**Y2O3 (R-3c): biaxial strain in the (11-20) plane required for a specified band gap**

The task is to find the biaxial strain in the (11-20) plane at which the band gap of Y2O3 (R-3c) reaches 4.46 eV, within 0.01 eV. Each run is a PBE calculation in Quantum ESPRESSO. The set of permitted settings is limited to -2.4, -1.6, -0.8 and 0 %.

A first calculation at 0 % gives 4.53 eV. With the first run at an end of the range and its value too high, only one direction is left to explore. The workflow continues with -0.8 %: 4.50 eV.

A straight line through the last two runs reaches the target at about -1.87 %. The nearest available setting is -1.6 %, which gives 4.45 eV. This value is close enough to the target, and the search stops here.